Which of 10 crystals that contain zinc has a volume per atom of 11.5 Å³, within 0.6 Å³? Candidates are calculated one after another with PBEsol, run in GPAW 26.7.0. Known in advance for all candidates is the mean atomic mass, given in the following table.

| candidate | structure | mean atomic mass (u) |
|---|---|---|
| Na6ZnSn2 | C2/m | 48.97 |
| Zn3Ge3B2C2 | P-6m2 | 45.97 |
| Nb4Zn3Al6Si3 | Pmm2 | 50.87 |
| Zn13Fe | C2/m | 64.70 |
| Zn5Te4Se | Imm2 | 91.63 |
| MnZn3 | Cu3Au type | 62.77 |
| Mg2ZnCoF8 | P-1 | 27.08 |
| SrZn5 | P6/mmm | 69.09 |
| V2ZnO6 | C2/m | 29.25 |
| ZnAl4Pd | R-3m | 46.62 |

Among crystals that contain zinc, a higher mean atomic mass has mostly gone with a larger volume per atom in earlier results. The choice is guided by this.

A first calculation, for ZnAl4Pd, gives 17.1 Å³. To bring the result down, V2ZnO6 is calculated next, with a lower mean atomic mass of 29.25 u. It gives 10.9 Å³. This crystal is the one sought, and the search ends.